We search 11 crystals that contain niobium for an elastic constant C33 of 257.8 GPa within 10.0 GPa, calculating each candidate separately with PBE in CP2K 2026.2. The following table lists the formation energy for each candidate, taken from earlier calculations.

| candidate | formation energy (eV/atom) |
|---|---|
| NbTe4 (P4/mcc) | -0.2923 |
| LiNbO3 (R3c) | -2.5565 |
| NbCuO3 (R-3c) | -1.8343 |
| NbP (I4_1md) | -1.0474 |
| NbRe2 (I4/mmm) | 0.0059 |
| NbAs (WC type) | -0.6741 |
| NbSiC2 (P-4m2) | 0.2211 |
| Nb3V3As2 (R32) | -0.3538 |
| NbMo2 (I4/mmm) | -0.1076 |
| KNbS3 (R3m) | -1.0159 |
| LiNbCl3 (P6_3/mmc) | -1.1398 |

For crystals that contain niobium, earlier results link a higher formation energy to a higher elastic constant C33 in most cases, and the choice of the next candidate follows this trend.

The search begins with Nb3V3As2, which gives 291.1 GPa. Since the value is too high, we move to a lower formation energy and calculate NbAs (-0.6741 eV/atom), which yields 322.1 GPa. The result for NbAs moves away from the target, against the rule of thumb, so the formation energy is not all that counts. Since the value is too high, we move to a lower formation energy and calculate NbP (-1.0474 eV/atom), which yields 260.6 GPa. With this result inside the tolerance, the search is complete.